# Search among films with (010) faces for a given net spin moment per atom

Question: which of the 9 films with (010) faces has a net spin moment per atom of 1.190 μB, within 0.070 μB? The net spin moment per atom is calculated with PBE in the unnamed code, one candidate at a time. For each candidate, the density of states near the Fermi level is already available from earlier calculations:

| candidate | crystal structure | film | DOS within 0.2 eV of the Fermi level (states/eV per atom) |
|---|---|---|---|
| Mn2WB4(010) | Immm | 6.2 Å | 0.43 |
| Fe3Se4(010) | C2/m | 6.8 Å | 0.69 |
| TiV3O8(010) | Immm | 9.7 Å | 0.30 |
| Fe2CoNi(010) | Cm | 5.0 Å | 1.10 |
| FeCoB2(010) | P2_1/m | 9.0 Å | 0.63 |
| Fe2CoPt(010) | Immm | 6.4 Å | 1.04 |
| MnCuAs(010) | Pnma | 7.4 Å | 0.62 |
| Fe2NiPt(010) | C2/m | 8.0 Å | 0.96 |
| Fe6CoCu(010) | – | 8 Å, Cu at the surface | 0.87 |

Among films with (010) faces, a higher density of states near the Fermi level has mostly gone with a larger net spin moment per atom in earlier results. The choice of candidate follows this trend.

For Fe6CoCu(010), the first candidate, the net spin moment per atom is 2.169 μB.

Too high, so a crystal with a lower density of states near the Fermi level is next: MnCuAs(010), with density of states near the Fermi level 0.62 states/eV per atom. It gives 1.208 μB.

1.208 μB for MnCuAs(010) is within the tolerance. Search finished after two runs.